The search is for a crystal among 10 crystals that contain copper whose volume per atom is 9.53 Å³, within 0.50 Å³. Candidates are calculated one at a time with PET-OMAD-S+D3(BJ) in UPET 0.3.1.

The search can draw on the mean atomic mass of each candidate, already known and given in the table below.

| candidate | mean atomic mass (u) |
|---|---|
| AlCuS2 (I-42d) | 38.66 |
| AlInCu2O4 (P-3m1) | 41.61 |
| GaCuO2 (P6_3/mmc) | 41.32 |
| AlCuSi2N4 (I-4) | 25.34 |
| In2CuAuTe2Se2 (C2) | 112.91 |
| CuInS2 (I-42d) | 60.62 |
| Cu2ZnSnSe4 (I-4) | 78.38 |
| InCuO2 (P6_3/mmc) | 52.59 |
| AlCuO2 (P6_3/mmc) | 30.63 |
| Zn2Cu4SiGeSe8 (Amm2) | 69.84 |

Earlier results for crystals that contain copper show that those with a higher mean atomic mass mostly have a larger volume per atom. This relation guides the choice among the candidates.

The search starts with InCuO2, which gives 13.38 Å³. The result is too high. The next candidate therefore has a lower mean atomic mass: AlCuS2, at 38.66 u, which gives 17.54 Å³. Contrary to the rule of thumb, the result for AlCuS2 moved away from the target. The mean atomic mass does not settle the matter, so further candidates follow. To bring the value down, a crystal with a lower mean atomic mass is needed. AlCuSi2N4, with 25.34 u, gives 9.65 Å³. With this result the search is complete after three runs, and this crystal is the one sought.